**Adjustment of the in-plane stress of TiCo (CsCl type) through the biaxial strain in the (001) plane**

The biaxial strain in the (001) plane at which the in-plane stress of TiCo (CsCl type) reaches 3.33 GPa, within 0.20 GPa, is determined from calculations with PBEsol in VASP 6.6.1. Runs are possible at -1.5, -0.75, +0.75 and +1.5 % only, and no other settings were considered.

Starting at −0.75 %, the calculation yields −1.10 GPa.

It is known that more stretching needs more tensile stress. With the value so far too low, +1.5 % was therefore calculated next, giving 3.29 GPa. The result therefore agrees with the target of 3.33 GPa within the tolerance, so no further runs were made. In total, two runs were required.